Calculations with HSE06@PBE in GPAW are carried out at several settings of thickness of a film with (001) faces in order to determine where the minimum direct gap of SrO (rock salt) reaches 3.731 eV, within 0.004 eV. All calculations were performed on structures that had been relaxed beforehand with PBE. Calculations are available only at the following settings: 7.8, 10.4, 13 and 15.6 Å.

A first calculation is carried out at 15.6 Å. It gives 3.818 eV.

At the extreme setting used first, the computed value is too high. The remaining settings lie on a single side, and 13 Å is taken next. It gives 3.810 eV.

Moving in the same direction as before, the next run is made at 10.4 Å. It gives 3.767 eV.

The change was in the correct direction but insufficient. Continuing to 7.8 Å gives 3.734 eV.

The result at 7.8 Å, 3.734 eV, lies within the tolerance, and the search ends after four runs.